Biaxial strain in its plane required for a target minimum direct gap in GaSb3Te2Se4 (single layer)

This search finds the biaxial strain in its plane for which GaSb3Te2Se4 (single layer) reaches a minimum direct gap of 0.511 eV, with a tolerance of 0.006 eV. Runs use PBE in the unnamed code. Permitted settings for the runs are -0.5, 0, +0.5 and +1 %. Intermediate values are not available.

At 0 %, the result is 0.586 eV.

The value is above target. To find the direction, the next run is at +1 %: 0.511 eV. This meets the target: +1 % gives 0.511 eV, after two runs.